HfH2 (I4/mmm): the biaxial strain in the (001) plane is sought at which the c-axis Drude plasma energy equals 4.108 eV within 0.001 eV. Runs use r2SCAN in the unnamed code. Runs are available only at -1.6, -0.8, 0, +0.8 and +1.6 %.

First run, at 0 %: 4.082 eV. This is below the target. To find which way to go, a second run follows at -1.6 %. It gives 4.012 eV. The last two runs, joined by a straight line, put the target near +0.59 %. The run at +0.8 %, the closest setting available, gives 4.105 eV. The value moved toward the target without reaching it, so the next run goes further, to +1.6 %. It gives 4.108 eV. This meets the target of 4.108 eV within tolerance, so no further runs are needed.